The target is a volume per atom of 12.58 Å³ for MgMoPb2O6 (I4/m), with a tolerance of 0.02 Å³. The setting varied is biaxial strain in the (001) plane, and each point is calculated with PBE in VASP. The accessible settings are limited to -3, -2, -1 and 0 %.

We start at 0 % and obtain 12.93 Å³. The current value is too high. It is known that stretching a crystal usually gives it more volume. Accordingly, -2 % comes next and yields 12.70 Å³.

A linear estimate from the last two points gives about -3.0 %. The closest setting available, -3 %, gives 12.59 Å³. That matches the target of 12.58 Å³ within the tolerance, and the search stops here.